Using PBEsol in VASP, we look for the biaxial strain in the (100) plane that brings the minimum direct gap of AlInCu2O4 (Imm2) to 1.271 eV, with a tolerance of 0.010 eV. The available settings are limited to -3, -2, -1 and 0 %.

Starting at 0 %, the result is 1.115 eV. The first run already used a setting at one end of the range, and its result came out too low. That leaves only the settings on one side, so the next run uses -2 %, which gives 1.276 eV. That is within the tolerance, so the search ends here.